Question: which of 11 crystals that contain nitrogen has a band gap of 0.5 eV, within 0.1 eV? Method: PBE+D3 in PySCF, one candidate per run. PBEsol was used for the preceding structure relaxation.

The mean atomic mass is available for all candidates before the search. The list follows.

```
candidate          mean atomic mass (u)
Ge2SiN4 (spinel)                   32.8
Al2Ga3InN6 (P3m1)                  38.5
Ge3N4 (P6_3/m)                     39.1
AlN (wurtzite)                     20.5
GaAlN2 (P3m1)                      31.2
Sn3N4 (I-43d)                      58.9
InN (wurtzite)                     64.4
Sn3N4 (P31c)                       58.9
Ca2BrN (R-3m)                      43.5
Al2GaInN4 (P-42m)                  36.8
Si5GeN8 (R-3m)                     23.2
```

Within crystals that contain nitrogen, the band gap is mostly smaller where the mean atomic mass is higher. Earlier results show this trend. It guides which candidate comes next.

The first run is for Si5GeN8. Its band gap is 2.4 eV. Too high. Ge3N4 is chosen next for its higher mean atomic mass of 39.1 u. The result is 2.0 eV. This is too high. A crystal with a higher mean atomic mass is next: Sn3N4 (P31c), with 58.9 u. It gives 0.5 eV. The crystal meets the target. No further candidates are needed.